Using VASP at the PBEsol level, we search for the biaxial strain in the (0001) plane at which the minimum direct gap of Zn2TeS (R3m) equals 0.298 eV within 0.005 eV. The available runs are restricted to settings of -1.6, -0.8, 0, +0.8 and +1.6 %.

The search starts at 0 % and returns 0.270 eV.

The first value is below the target, and a single point cannot show the trend. A run at −0.8 % therefore follows, giving 0.243 eV.

The straight line through the preceding two runs meets the target at roughly +0.83 %. At the nearest available setting, +0.8 %, the result is 0.295 eV.

With this result inside the tolerance, the search is complete after three runs in total.